**Looking through crystals that contain rhodium for a given formation energy**

Using LDA in SIESTA, we calculate the formation energy of 11 crystals that contain rhodium one by one until a value of -1.2862 eV/atom, within 0.0500 eV/atom, is found.

As a starting point, earlier calculations supply the mean nearest-neighbour distance of each candidate, summarised below.

```
candidate,mean nearest-neighbour distance (Å)
Co5Rh (C2/m),2.41
CdRh2O4 (spinel),2.04
CuRh2Se4 (spinel),2.40
CuRh2S4 (spinel),2.27
CoCuRhIr (P3m1),2.53
RhRu2 (CdI2 type),2.62
TiAlRh2 (P4/mmm),2.60
NbRhIr2O8 (Imm2),1.95
NiRh2 (Immm),2.55
RhRu3 (Cu3Au type),2.65
CuRh2Te4 (spinel),2.57
```

Among crystals that contain rhodium, a larger mean nearest-neighbour distance mostly goes with a higher formation energy, as earlier results show. This tells us which candidates to try first.

Starting with CuRh2S4, we obtain a formation energy of -0.6600 eV/atom.

Since the value is too high, we choose CdRh2O4, which has a smaller mean nearest-neighbour distance of 2.04 Å. The calculation yields -1.2689 eV/atom.

The result agrees with the target within the tolerance, so the search ends with this crystal.